At which strain along [0001] under uniaxial stress does the volume per atom of YGe2SbTe5 (P3m1) come to 29.20 Å³, within 0.02 Å³? We find out with LDA in CP2K 2026.2. The runs exist for 0, +0.8, +1.6 and +2.4 %, and for no other settings.

We begin with 0 %. This gives 28.83 Å³. Our current result is too low. Because stretching a crystal usually gives it more volume, we choose +0.8 % next. That run gives 28.94 Å³. We draw a straight line through the last two results. It hits the target near +2.69 %. We run at +2.4 %, the closest setting, and get 29.20 Å³. This meets the target of 29.20 Å³. The search ends.